This search looks for the strain along [100] under uniaxial stress that gives LaSO (Cmce) a density of 5.465 g/cm³ ± 0.004 g/cm³. The runs are made with PBEsol in the unnamed code. Runs are possible only at -1.5, -0.75, 0, +0.75 and +1.5 %.

The search starts at -0.75 %. The result is 5.503 g/cm³.

So far the value is too high. It is known that stretching a crystal usually lowers its density. This points to 0 % as the next setting. The result is 5.483 g/cm³.

By a straight line through the last two results, the target lies at about +0.67 %. The nearest setting available is +0.75 %. There the result is 5.463 g/cm³.

This matches the target of 5.465 g/cm³ within the tolerance. The search stops here.